### Volume per atom of Hf3Ti3Al2Ni (Amm2) as a function of share of Hf replaced by Zr

The aim is to set the share of Hf replaced by Zr so that Hf3Ti3Al2Ni (Amm2) reaches a volume per atom of 17.779 Å³, to within 0.020 Å³. Calculations with PBEsol in VASP are used for this. Only a fixed set of settings is allowed: 0, 33.3, 66.7 and 100 %.

Run one, at 66.7 %, returns 17.661 Å³. That is too low. A second point is needed to see the trend. At 0 % the value is 17.434 Å³. That took us further from the target. A run on the other side, at 100 %, gives 17.781 Å³. This is within the tolerance, so the search ends.